Which of these 8 crystals that contain boron has a formation energy of -2.103 eV/atom, within 0.080 eV/atom? Each candidate is calculated in turn, with PBE+U in VASP 6.6.1.

Earlier calculations give the volume per atom of each candidate:

| candidate | structure | volume per atom (Å³) |
|---|---|---|
| GdTm3Co14B6 | P6/mmm | 11.49 |
| Eu6Mg23B | Fm-3m | 26.64 |
| GdWB4 | Pbam | 10.83 |
| SrMnB2O6 | R-3 | 11.30 |
| Gd2Fe15Pt2B3 | R-3m | 12.79 |
| GdNi2B2 | C2/c | 12.39 |
| Eu5Ga2B8 | P4/mbm | 17.10 |
| MnNi2B2O6 | Pnnm | 9.75 |

Earlier data on crystals that contain boron help here. Those with a larger volume per atom tend to have a higher formation energy. So the volume per atom points to the next candidate.

1. The search begins with GdNi2B2, whose formation energy is -0.516 eV/atom.
2. Since the result is too high, the next candidate has a smaller volume per atom. This is MnNi2B2O6, with 9.75 Å³. Its result: -2.113 eV/atom.

That is close enough to -2.103 eV/atom. This crystal is the answer.